Choosing the pressure for a wanted mean nearest-neighbour distance of AlBiO3 (Pmm2)

The mean nearest-neighbour distance of AlBiO3 (Pmm2) should come to 1.965 Å, within 0.003 Å. Runs with PBE in GPAW search for the pressure that gives it. We can run at 0, 3, 6 and 12 GPa only.

The first run, at 0 GPa, gives 2.022 Å.

The value so far is too high. Since pressure usually brings the atoms closer together, the next run uses 3 GPa, which gives 2.006 Å.

From the last two runs, a straight line points to about 10.7 GPa. Running at the nearest setting, 12 GPa, gives 1.966 Å.

The result is within tolerance, which ends the search after three runs.

The table lists every run from this page in the order it was made.

| pressure (GPa) | mean nearest-neighbour distance (Å) |
|---|---|
| 0 | 2.022 |
| 3 | 2.006 |
| 12 | 1.966 |